At which biaxial strain in the (001) plane does BaZnPdAs2 (C2/m) attain a density of 6.675 g/cm³, within 0.010 g/cm³? PBE calculations in Quantum ESPRESSO address this. Within this study, simulations are restricted to 0, +0.8, +1.6 and +2.4 %.

A first calculation at 0 % returns 6.710 g/cm³.

At this stage the result is too high. It is known that stretching a crystal usually lowers its density. The search therefore moves to +0.8 %, which yields 6.637 g/cm³. Although the target of 6.675 g/cm³ falls between the results for 0 % and +0.8 %, neither neighbouring setting is within the tolerance. The nearest result, 6.710 g/cm³, comes from 0 %. Interpolating linearly gives an estimate of about +0.38 %.